Among 9 crystals of space group Pm, one with a bulk modulus of 134.92 GPa, within 8.00 GPa, is sought. Calculations with MACE-MPA-0 in MACE 0.3.16 are run one candidate at a time.

Earlier calculations give the mean nearest-neighbour distance of each candidate. The table lists these values.

```
candidate	mean nearest-neighbour distance (Å)
AlGa2InBi2As2	2.593
MnCoSb2As2	2.451
La8Se3S3N4	2.590
TiNiPd2Si4	2.432
NbVCN	2.159
Fe3CoB4	1.957
AlCd2Pd	2.686
AlNiCu2Ag	2.582
CrFe3NiPt	2.473
```

Earlier results for crystals of space group Pm show a trend. Those with a larger mean nearest-neighbour distance mostly have a lower bulk modulus. We use this to guide the choice.

1. The search begins with La8Se3S3N4. Its bulk modulus is 56.98 GPa.
2. The value falls short of the target. TiNiPd2Si4, whose mean nearest-neighbour distance is smaller at 2.432 Å, is calculated next. It gives 131.81 GPa.

This crystal is the one we looked for. The search ends here.